Which of 11 crystals of three elements has a band gap of 4.14 eV, within 0.20 eV? The band gap is calculated for one candidate at a time with DD-r2SCANH in VASP. Structure relaxation had been done beforehand with HSE06.

Known values of mean atomic mass for all candidates:

\begin{tabular}{lr}
\hline
candidate & mean atomic mass (u) \\
\hline
CsCdF3 (cubic perovskite) & 60 \\
RbCdF3 (cubic perovskite) & 51 \\
NaCdF3 (cubic perovskite) & 38 \\
GaB3N4 (P-43m) & 20 \\
AlAgSe2 (R-3m) & 73 \\
AlAgS2 (R-3m) & 50 \\
KCdF3 (cubic perovskite) & 42 \\
Mg3Hg2Se5 (I-4m2) & 87 \\
Zn6TeS5 (P31m) & 57 \\
KTaO3 (cubic perovskite) & 54 \\
RbPbBr3 (cubic perovskite) & 106 \\
\hline
\end{tabular}

Earlier results for crystals of three elements show that those with a higher mean atomic mass mostly have a smaller band gap. This guides the choice.

AlAgSe2 is calculated first and gives 2.03 eV. The value is too low. Moving to a lower mean atomic mass, we take KTaO3, whose mean atomic mass is 54 u, and obtain 4.01 eV. That matches the target of 4.14 eV, and the search among the crystals stops here.